Calculations with PW91 in GPAW are carried out on 12 crystals that contain aluminium, one at a time, to find one with a density of states near the Fermi level of 0.34 states/eV per atom, within 0.04 states/eV per atom. The geometries were taken from an earlier relaxation carried out with LDA. The following table lists the candidates and their known mean atomic mass.

```
candidate                  mean atomic mass (u)
Nb3AlPtMo3 (Pmm2)                         98.58
Nb3AlRhMo3 (Pmm2)                         87.06
Mn2Al2SnPb (P4mm)                         81.62
Nb3AlNiMo3 (Pmm2)                         81.53
Al4Ni2AgIr (P4/mmm)                       65.68
AlInO3 (cubic perovskite)                 37.96
Al5In2 (C2/m)                             52.08
Nb3AlCuMo3 (Pmm2)                         82.14
Al2Cu (I4/mcm)                            39.17
Al4Ni2CuAg (P4/mmm)                       49.59
Mn2Al2GePb (P4mm)                         73.94
AlGaO3 (cubic perovskite)                 28.94
```

Among crystals that contain aluminium, a higher mean atomic mass has mostly been found together with a higher density of states near the Fermi level in earlier results, and the search is directed accordingly.

Mn2Al2SnPb is taken as the first candidate. The calculated density of states near the Fermi level is 0.61 states/eV per atom.

Since the result exceeds the target, the next candidate should have a lower mean atomic mass. Al4Ni2AgIr, at 65.68 u, is selected and yields 0.42 states/eV per atom.

Fitting a straight line to the last two points gives a mean atomic mass of roughly 58.97 u for the target. Among the candidates left, Al5In2, with 52.08 u, is closest. Its result is 0.40 states/eV per atom.

Being above the target, this result points to a crystal with a lower mean atomic mass. Al2Cu, whose mean atomic mass is 39.17 u, gives 0.33 states/eV per atom.

This crystal is therefore the one sought, and the search ends after four runs.